Our target is a lattice parameter c of 16.7353 Å for Ga2In2Se3S (P3m1), with a tolerance of 0.0050 Å. The setting we vary is the share of S replaced by Te, and each run uses PBE+D3(BJ) in VASP. Calculations are available only at the following settings: 0, 33.3, 66.7 and 100 %.

At 0 %, the first calculation gives 16.3579 Å. With the first result too low and the first setting already at the edge of the range, there is only one direction left to search. Running 66.7 % next gives 16.7247 Å.

That step helped but did not reach the target. A run further on, at 100 %, gives 16.7382 Å. With that, the target is reached within the tolerance and the workflow stops. If one interpolates between the runs, 16.7353 Å itself falls at about 92.8 %.